Aim: among 10 crystals that contain tin, find one with a shear modulus of 22.23 GPa, within 3.00 GPa. Candidates are calculated one by one with SevenNet-l3i5 in SevenNet 0.13.0.

Earlier calculations give the mean nearest-neighbour distance of each candidate:

| candidate | mean nearest-neighbour distance (Å) |
|---|---|
| Hf3Si2Ge2SnO16 (C2) | 1.7954 |
| BaCaSn2O6 (P4/mmm) | 2.2199 |
| CuAgAu2Sn4 (P2/m) | 2.7872 |
| CuAgSn2 (Pmma) | 2.7069 |
| Cu2HgSnTe4 (Aem2) | 2.6575 |
| SiGe3Sn2 (Cm) | 2.5057 |
| Sn4TeSe3 (Cmmm) | 3.0360 |
| MgZnSnO4 (Imma) | 2.0321 |
| ZrGeSn2O8 (Pm) | 2.0184 |
| ZnSnO3 (Cm) | 1.9915 |

The choice is guided by earlier results for crystals that contain tin: a larger mean nearest-neighbour distance has mostly come with a lower shear modulus.

ZrGeSn2O8 comes first. Its shear modulus is 87.99 GPa.

The result is too high. Next comes CuAgAu2Sn4, whose mean nearest-neighbour distance is larger (2.7872 Å). It gives 16.02 GPa.

Linear estimate: a mean nearest-neighbour distance of about 2.7209 Å. Nearest remaining candidate CuAgSn2 (2.7069 Å), result 10.95 GPa.

CuAgSn2 breaks the rule of thumb and moves away from the target. Since mean nearest-neighbour distance is not all that counts, the search goes on. To go up, the next choice is SiGe3Sn2, whose mean nearest-neighbour distance of 2.5057 Å is smaller. It gives 22.02 GPa.

The result meets the target of 22.23 GPa, which ends the search with this crystal.